Which of 11 crystals of space group P3m1 has a transverse speed of sound of 7.5 km/s, within 0.2 km/s? We calculate the transverse speed of sound for one candidate at a time with r2SCAN in the unnamed plane-wave code. The table below collects the mean nearest-neighbour distance of the candidates from earlier calculations.

<table>
<tr><th>candidate</th><th>mean nearest-neighbour distance (Å)</th></tr>
<tr><td>Ti2NbCN2</td><td>2.1342</td></tr>
<tr><td>SiPbC2</td><td>1.9742</td></tr>
<tr><td>Si7GeC8</td><td>1.8908</td></tr>
<tr><td>Al3CoCu</td><td>2.4108</td></tr>
<tr><td>BeCd5Se3S3</td><td>2.4747</td></tr>
<tr><td>Cd4TeSe3</td><td>2.6777</td></tr>
<tr><td>LiCoIrSi</td><td>2.3587</td></tr>
<tr><td>Si3Ge</td><td>2.3706</td></tr>
<tr><td>Al2CuAg</td><td>2.6400</td></tr>
<tr><td>SiGe7</td><td>2.4294</td></tr>
<tr><td>MgCdHgSe3</td><td>2.6205</td></tr>
</table>

For crystals of space group P3m1, earlier results indicate that the mean nearest-neighbour distance and the transverse speed of sound mostly move in opposite directions. The search therefore picks candidates by their mean nearest-neighbour distance. For the first candidate, SiPbC2, the calculation yields a transverse speed of sound of 3.6 km/s. This is too low, so the next candidate has a smaller mean nearest-neighbour distance: Si7GeC8, at 1.8908 Å. It gives 7.4 km/s. That identifies the crystal in question, which ends the search after two runs.